### Looking through crystals with the zinc-blende structure for a target shear modulus

This search goes through 11 crystals with the zinc-blende structure, calculating one shear modulus at a time with PET-MAD-S 1.6 in UPET, until one comes within 3.00 GPa of 49.26 GPa.

From earlier calculations, the candidates have the following values of mean nearest-neighbour distance.

\begin{tabular}{lr}
\hline
candidate & mean nearest-neighbour distance (Å) \\
\hline
SiSn & 2.61 \\
InP & 2.56 \\
GaBi & 2.75 \\
CuTe & 2.53 \\
SiGe & 2.40 \\
CuSe & 2.35 \\
BAs & 2.07 \\
SnC & 2.19 \\
CuS & 2.24 \\
ZrC & 2.20 \\
InAs & 2.64 \\
\hline
\end{tabular}

In earlier results for crystals with the zinc-blende structure, the mean nearest-neighbour distance and the shear modulus mostly move in opposite directions, so a larger mean nearest-neighbour distance points to a lower shear modulus. This guides the choice.

For CuSe, the first candidate, the calculated shear modulus is 16.91 GPa. The value falls short of the target, so we go to a smaller mean nearest-neighbour distance. For SnC (mean nearest-neighbour distance 2.19 Å), the result is 85.02 GPa. The linear estimate from the last two results is a mean nearest-neighbour distance of about 2.27 Å. The closest remaining candidate is CuS, with 2.24 Å, and it yields 22.97 GPa. Drawing a straight line through the previous two points, the target should be near a mean nearest-neighbour distance of 2.22 Å. The nearest remaining candidate is ZrC, at 2.20 Å, which gives 49.65 GPa. The search ends here, as this crystal matches what we were looking for.